Among 9 crystals of space group C2/m that contain iridium, which one reaches a lattice parameter a of 9.006 Å, within 0.100 Å? We calculate the lattice parameter a with PBE in the unnamed code, candidate by candidate. We already know the mean atomic mass of every candidate. It is listed below:

\begin{tabular}{lr}
\hline
candidate & mean atomic mass (u) \\
\hline
LaMn2Ir2As12 & 90.13 \\
Al4PtIr2 & 98.21 \\
Co4IrSi10 & 47.25 \\
Ir3RuSi8 & 75.20 \\
RhIr3 & 169.89 \\
LaFe2Ir2As12 & 90.24 \\
Al4Ir3 & 97.80 \\
Rh5Ir & 117.80 \\
IrRu2 & 131.45 \\
\hline
\end{tabular}

Among crystals of space group C2/m that contain iridium, a higher mean atomic mass mostly goes with a smaller lattice parameter a. Earlier results show this. It guides which candidate to try next.

The first candidate is Al4Ir3. Its lattice parameter a comes out as 12.045 Å. The result is too high. RhIr3 has a higher mean atomic mass, namely 169.89 u. It comes out at 9.052 Å. This is the crystal we were looking for. Its result matches the target, 9.006 Å.